For Ge3Sn (P6_3mc), the biaxial strain in the (0001) plane is to be found at which the mean nearest-neighbour distance equals 2.536 Å within 0.001 Å. Runs are made with MACE-MPA-0 in MACE. Calculations are available only at the settings -1, -0.5, 0, +0.5 and +1 %.

A first calculation is made at 0 %, with the result 2.528 Å. A value that is too low has been obtained up to this point. Given that stretching a crystal usually moves its atoms apart, the next run is made at +1 %. The result is 2.538 Å. Between 0 % and +1 % the target must be crossed, so +0.5 % is taken next, with the result 2.533 Å. Although the target of 2.536 Å lies between the results for the adjacent settings +0.5 % and +1 %, both results are outside the tolerance, and the search is closed without a match. The closest value, 2.538 Å, is obtained at +1 %. Interpolating linearly between the two results gives about +0.80 % for the target.